**A screen of crystals that contain lead by density**

This page records a search among 16 crystals that contain lead for a density of 9.8 g/cm³ (tolerance 0.2 g/cm³). Each candidate was calculated individually with MACE-MPA-0 as implemented in MACE. The table below lists the mean atomic mass of each candidate, which is already known.

```
candidate   structure  mean atomic mass (u)
Si6GePb2C7       P3m1                    46
Ti2SnPbO6        P4mm                    52
TaFePb2O6      P4/mmm                    75
CuPbF6            P-1                    48
GaPbO2       P6_3/mmc                    77
CdSi2PbO7          C2                    44
CaPbO2           Pmma                    70
CuPb2N2        I4/mmm                   101
Mg2ZrPbO6       Fm-3m                    44
Ba2PbO4        I4/mmm                    78
Sr2HfPbO6        Amm2                    66
ZrSnPb2O6        I4mm                    72
Ge2PbSe3         Immm                    98
BaTi2PbO6        Amm2                    54
MgCd2PbO4        Amm2                    65
BaNb2PbO6        P4mm                    63
```

Earlier results for crystals that contain lead show that those with a higher mean atomic mass mostly have a higher density. This tendency guides the choice of the next candidate.

The search begins with Mg2ZrPbO6, which gives 5.1 g/cm³.

The value lies below the target. CuPb2N2, whose mean atomic mass is higher at 101 u, is therefore calculated next and gives 9.8 g/cm³.

The result falls within the tolerance, so this crystal is the one that was looked for, and the search ends after two runs.